To identify which of 8 films with (001) faces that contain indium reaches a density of states near the Fermi level of 0.579 states/eV per atom within 0.010 states/eV per atom, the density of states near the Fermi level is calculated candidate by candidate with PBEsol as implemented in Quantum ESPRESSO.

Earlier calculations provide the mean nearest-neighbour distance for each candidate, as summarized below.

| candidate | crystal structure | film | mean nearest-neighbour distance (Å) |
|---|---|---|---|
| InN(001) | rock salt | 7.0 Å | 2.3019 |
| InCu2Ag2Sn(001) | – | 13 Å, In at the surface | 2.6868 |
| Li2TiInO4(001) | – | 8 Å, In at the surface | 1.9767 |
| Al3In2(001) | – | 10 Å, In at the surface | 2.8153 |
| InCu2Ag(001) | – | 9 Å, In at the surface | 2.5661 |
| In4Au(001) | Ccce | 12.8 Å | 2.7912 |
| In2W11(001) | – | 8 Å, In at the surface | 2.5921 |
| In(001) | – | 9 Å, In at the surface | 3.2671 |

In earlier results for films with (001) faces that contain indium, crystals with a larger mean nearest-neighbour distance were mostly found to have a higher density of states near the Fermi level, and this was taken into account in choosing the next candidate. A value of 0.128 states/eV per atom is found for the first candidate, InN(001). This result is too low, so a crystal with a larger mean nearest-neighbour distance is taken next: In(001), with a mean nearest-neighbour distance of 3.2671 Å. It gives 0.580 states/eV per atom. The target of 0.579 states/eV per atom is reached within the tolerance, and the search was completed after two runs with this crystal.